**Searching crystals that contain oxygen for a target elastic constant C44**

Among 16 crystals that contain oxygen, we look for a crystal whose elastic constant C44 equals 93 GPa within 4 GPa. Each candidate is calculated in turn with SevenNet-0 in SevenNet. The table below lists the formation energy of each candidate from earlier calculations.

```
candidate           formation energy (eV/atom)
Zn4CdO5 (R3m)                            -1.35
MgZnGa4O8 (F-43m)                        -1.99
Ba2HfTiO6 (P4/mmm)                       -3.27
NaH6SeO6F (R3)                           -1.13
GaHgSn2O6 (R3)                           -1.32
TaAsO5 (P4/nmm)                          -2.04
Na2NbSbO6 (Fm-3m)                        -2.00
LiBiO2 (R-3m)                            -1.36
Li2TaSbO6 (R3)                           -2.22
Rb2PbSeSO6 (R-3m)                        -1.45
Li7HfO6 (R3)                             -2.15
AlIn3C2O2 (P3m1)                         -0.28
Ba2HfNbO6 (P4/mmm)                       -3.08
LaLuSc2O6 (P-3m1)                        -3.55
Mg2HfTiO6 (P4/mmm)                       -2.57
LuYAl2O6 (P-3m1)                         -3.31
```

The choice follows a trend from earlier results for crystals that contain oxygen: those with a higher formation energy mostly show a lower elastic constant C44.

A first calculation for AlIn3C2O2 gives 36 GPa. The value falls short of the target, and we choose MgZnGa4O8, whose formation energy is lower at -1.99 eV/atom. It gives 93 GPa. This crystal therefore matches the target of 93 GPa, and the search stops after two runs.